I now ask what pressure brings the lattice parameter c of GaCuI4 (P2/m) to 6.643 Å, allowing a tolerance of 0.010 Å. To find out, I carried out a series of PBE+D3(BJ) calculations in GPAW. Calculations are available only at the following settings: 0, 1.5, 3, 4.5 and 6 GPa.

I started the search at 0 GPa, where the value comes out as 6.899 Å.

It is known that pressure usually shortens the lattice parameters. With the current value too high, this points me towards 1.5 GPa, where the result is 6.815 Å.

A straight line through the last two runs reaches the target at about 4.6 GPa. The nearest available setting is 4.5 GPa, and there I obtain 6.687 Å.

On a linear estimate from the last two runs, the target lies at about 5.5 GPa. The next run was therefore at 6 GPa, which is as close as the settings allow, and it gives 6.645 Å.

With this result inside the tolerance, no further runs are needed. The search took four runs.

The table below lists all the runs described above, in the order in which I made them.

| pressure (GPa) | c (Å) |
|---|---|
| 0 | 6.899 |
| 1.5 | 6.815 |
| 4.5 | 6.687 |
| 6 | 6.645 |